Finding the biaxial strain in the (001) plane that gives Si9Ge (I-4) a target mean nearest-neighbour distance

At which biaxial strain in the (001) plane does the mean nearest-neighbour distance of Si9Ge (I-4) come to 2.346 Å, within 0.001 Å? Calculations with Tersoff in LAMMPS answer the question. For this question, the data set offers runs at -2.4, -1.6, -0.8 and 0 % and nowhere else.

We start at 0 % and obtain 2.357 Å. The current value is too high, and stretching a crystal usually moves its atoms apart. The search therefore continues with -0.8 %, where it finds 2.351 Å. The last two runs, joined by a straight line, point to about -1.47 %. The closest available setting, -1.6 %, gives 2.345 Å. This value falls within the tolerance of the target, so the search ends here after three runs.